**A target shear modulus among crystals of space group R-3m**

Calculations with SevenNet-l3i5 in SevenNet 0.13.0 are used to find which of 14 crystals of space group R-3m reaches a shear modulus of 101.8 GPa, within 5.0 GPa. We go through the candidates one by one.

For every candidate, the mean nearest-neighbour distance is already known from earlier calculations. Here they are.

\begin{tabular}{lr}
\hline
candidate & mean nearest-neighbour distance (Å) \\
\hline
Al4Co & 2.578 \\
MgZn4O5 & 2.155 \\
Nb2VB6 & 1.972 \\
ZnCd4O5 & 2.334 \\
SrPbF4 & 2.544 \\
Sn2Te3Se & 2.894 \\
Pd3Bi2Te2 & 2.788 \\
AlInTe2 & 2.986 \\
NaSbO2 & 2.399 \\
CoPtSi2Ge2 & 2.376 \\
AlGa4N5 & 2.108 \\
AgHF2 & 1.494 \\
Y2ScInN4 & 2.366 \\
TaCrC2 & 2.117 \\
\hline
\end{tabular}

A trend from earlier results guides the choice. Among crystals of space group R-3m, those whose mean nearest-neighbour distance is larger mostly have a shear modulus that is lower.

We begin with Al4Co. Its shear modulus comes out as 26.8 GPa. We are below the target, so the next crystal should have a smaller mean nearest-neighbour distance. Nb2VB6 fits, with 1.972 Å, and gives 150.9 GPa. A linear estimate from the last two results points to a mean nearest-neighbour distance of about 2.212 Å. Among the remaining crystals, MgZn4O5 is closest at 2.155 Å, and it yields 63.2 GPa. Drawing a straight line through the last two results, we expect the target near a mean nearest-neighbour distance of 2.074 Å. The closest remaining candidate is AlGa4N5 at 2.108 Å, and it gives 102.1 GPa. That is close enough to 101.8 GPa, and the search ends with this crystal.